## Selecting from crystals of three elements a crystal of given maximum zone-centre phonon frequency without LO shift

The question here is which of 14 crystals of three elements has a maximum zone-centre phonon frequency without LO shift of 427 cm⁻¹, within 30 cm⁻¹. The maximum zone-centre phonon frequency without LO shift is calculated with PBE+D3(BJ) in VASP 6.6.1, for one candidate at a time.

As a starting point, the following table lists the volume per atom for each candidate, as known from earlier calculations.

| candidate | volume per atom (Å³) |
|---|---|
| ZnSn5O6 (Pm) | 17.495 |
| GeSeS (P6_3mc) | 20.813 |
| WTeS (P-3m1) | 20.661 |
| In2Se2S (P-3m1) | 24.629 |
| BaSiN2 (R3m) | 15.724 |
| Zr2Se3S (P3m1) | 23.730 |
| InAgI4 (P2/m) | 34.672 |
| ZnSiN2 (P3m1) | 10.496 |
| MgGeN2 (P3m1) | 11.992 |
| ZnSn3O4 (Pmm2) | 17.372 |
| Be2BiCl (P3m1) | 20.320 |
| AlBiO3 (P4mm) | 11.806 |
| CdHgI4 (C2/m) | 35.915 |
| Sn2SeS3 (Cm) | 23.322 |

Earlier results for crystals of three elements show that those with a larger volume per atom mostly have a lower maximum zone-centre phonon frequency without LO shift. This guides the choice among the candidates.

1. We begin with GeSeS, for which the calculation gives 354 cm⁻¹.
2. To raise the result, a crystal with a smaller volume per atom is chosen, namely ZnSn5O6 at 17.495 Å³, and it yields 511 cm⁻¹.
3. A straight line through the last two results puts the target at a volume per atom of about 19.270 Å³. Of the candidates left, Be2BiCl comes nearest, with 20.320 Å³, and it gives 419 cm⁻¹.

The value lies within the tolerance, so this is the crystal the search was meant to find.